# Screening crystals that contain copper for a chosen maximum zone-centre phonon frequency without LO shift

Out of 13 crystals that contain copper, which one has a maximum zone-centre phonon frequency without LO shift of 1008.36 cm⁻¹ within 20.00 cm⁻¹? Candidates are calculated one at a time with r2SCAN in the unnamed code to answer this. The candidates and their mean nearest-neighbour distances, as obtained in earlier calculations, are as follows:

```
candidate,structure,mean nearest-neighbour distance (Å)
NbCu3Se4,P-43m,2.4480
MgCu2SnSe4,I-42m,2.4612
AlGaCu2Se2S2,C2,2.3163
Cu2ZnSnSe4,I-4,2.4400
ThCu2H2,P6/mmm,2.0660
NbCu2,Immm,2.6104
Ba2CuO2F,R-3m,2.2348
CuAgIrRu,P4mm,2.6332
Al2Cu,I4/mcm,2.5016
Cu2AgRu,P3m1,2.5794
CdCu2SiS4,Pmn2_1,2.2306
TiTaCu2,Pmmm,2.6450
Cu2AgRu,P4/mmm,2.6197
```

Since earlier results for crystals that contain copper show that a larger mean nearest-neighbour distance mostly comes with a lower maximum zone-centre phonon frequency without LO shift, that relation is used to decide which candidate to try.

The search begins with MgCu2SnSe4, for which the maximum zone-centre phonon frequency without LO shift is 295.85 cm⁻¹. Being too low, this calls for a candidate with a mean nearest-neighbour distance that is smaller. ThCu2H2, at 2.0660 Å, gives 996.22 cm⁻¹. This crystal fits the requirement, so no further candidates need to be checked.